Which of the crystals of space group P31m has the wanted elastic constant C12

The question was which of these 10 crystals of space group P31m has an elastic constant C12 of 120 GPa, give or take 5 GPa. I ran the candidates one by one with PET-MAD-S 1.6 in UPET.

Earlier calculations give the formation energy for each candidate:

```
candidate   formation energy (eV/atom)
Al5GaSb6                         -0.25
Al5GaN6                          -1.49
TiMoC                            -0.58
Ga6SbAs5                         -0.39
Al5GaAs6                         -0.58
ScAl2In3N6                       -0.86
Sc5AlN6                          -1.97
Al5GaP6                          -0.69
Si2SnC                            0.36
ScAl2B3N6                        -1.02
```

Earlier results help here. For crystals of space group P31m, those with a higher formation energy mostly show a lower elastic constant C12. So the formation energy guides the search.

1. I started with Si2SnC, which gave 64 GPa.
2. The value was too low, so the next candidate needed a lower formation energy. Al5GaSb6 has -0.25 eV/atom. Its result was 36 GPa.
3. With Al5GaSb6 the result moved the wrong way. So formation energy isn't the only factor. I continued from there. Because the result is too low, we move to a lower formation energy and choose ScAl2In3N6 (-0.86 eV/atom). Its result is 123 GPa.

This one fits, so I stopped here.